Biaxial strain in the (111) plane and the electronic permittivity of Cs2AgBiBr6 (Fm-3m)

The question here is at which biaxial strain in the (111) plane the electronic permittivity of Cs2AgBiBr6 (Fm-3m) comes within 0.006 of 5.392. I answered it with PBEsol calculations in VASP. Only the settings 0, +1, +2 and +3 % are open to calculation here.

My first run was at +3 %, and the result is 5.348. The first run was at an extreme setting and gave a value that was too low. Only settings on one side of it remain, so I continued with +2 %, which gives 5.391. The result meets the target of 5.392 within the tolerance, so the search ends after two runs.